The question was at which strain along [0001] under uniaxial stress the transverse strain of SiGe2Sn (R3m) would come to -0.518 %, with a tolerance of 0.050 %. Calculations with PET-MAD-S 1.6 in UPET 0.3.1 were used to answer it. Calculations were possible only at -2.4, -1.2, +1.2 and +2.4 %, so the search was restricted to these settings.

Starting at +1.2 %, the calculation returned -0.261 %. So far the value had been too high. It is established that a crystal that is stretched in one direction usually shrinks across it, so +2.4 % was chosen for the next run, and it gave -0.503 %. This was close enough to the target, and we stopped the search at that point.